Among 9 crystals of three elements, a crystal with a band gap of 4.7 eV, within 0.1 eV, is sought. Calculations with PBE in the unnamed code are carried out for one candidate after another. Earlier calculations provide the formation energy of every candidate. The values are shown below.

| candidate | structure | formation energy (eV/atom) |
|---|---|---|
| Ga2CdO4 | spinel | -1.620 |
| In3Au2Pd | R3m | -0.214 |
| Zn3CdO4 | Pm | -1.293 |
| CdCo2O4 | Pmmn | -1.018 |
| MgSn2O3 | P3m1 | -1.417 |
| TaVO5 | P2_1/m | -2.535 |
| MgZn2O3 | P2_1/m | -1.744 |
| GaAgSe2 | I-42d | -0.454 |
| Ca3PbF8 | P4/mmm | -3.520 |

For crystals of three elements, earlier results indicate that the band gap mostly falls as the formation energy rises. Candidates were therefore chosen on this basis.

The search begins with Zn3CdO4, which gives 0.3 eV.

The last value lies below the target. Moving to a lower formation energy, Ca3PbF8 (-3.520 eV/atom) is calculated, and 4.7 eV is obtained.

The target of 4.7 eV is matched within the tolerance by this crystal, and the search was closed after two runs.